Among 11 crystals of space group I-4 that contain selenium, we look for a density of 4.3 g/cm³, within 0.1 g/cm³, by computing one candidate at a time with SevenNet-0 in SevenNet. The table below lists the mean atomic mass, which we know in advance for all candidates.

\begin{tabular}{lr}
\hline
candidate & mean atomic mass (u) \\
\hline
MgAlGaSe4 & 62.41 \\
GaInAg2Se4 & 89.52 \\
ZnAl2Se4 & 62.18 \\
Cu2ZnSnSe4 & 78.38 \\
Al2CdSe4 & 68.89 \\
Ga4Ge2SeS & 66.90 \\
Ga2CuAgSe4 & 78.34 \\
AlGaCdSe4 & 75.00 \\
Hg2GeSe4 & 112.81 \\
TlCu2BSe4 & 82.27 \\
TiHg2Se4 & 109.28 \\
\hline
\end{tabular}

The choice follows a trend from earlier results: among crystals of space group I-4 that contain selenium, a higher mean atomic mass mostly comes with a higher density. Our first calculation, for AlGaCdSe4, gives 4.6 g/cm³. The result lies above the target, which points to Al2CdSe4 with its lower mean atomic mass of 68.89 u. It yields 4.3 g/cm³. This makes it the crystal sought, and the search stops here.